## Determination of the biaxial strain in the (110) plane at which Mo3Si (Pm-3n) attains a prescribed density

For Mo3Si (Pm-3n), the biaxial strain in the (110) plane is sought at which the density amounts to 8.866 g/cm³, with a tolerance of 0.008 g/cm³. Calculations with CHGNet 0.3.0 in the chgnet package serve to find it. The settings open to calculation are restricted to -3, -2, -1 and 0 %.

At −3 %, the first run yields 8.925 g/cm³. Because the current result is too high and stretching a crystal usually lowers its density, the search proceeds to −1 %. The value found there is 8.816 g/cm³. A linear estimate from the last two runs places the target at about −1.9 %. The run is therefore made at −2 %, the nearest available setting, and yields 8.870 g/cm³. With this result the target of 8.866 g/cm³ is reached within the tolerance, and the search is ended.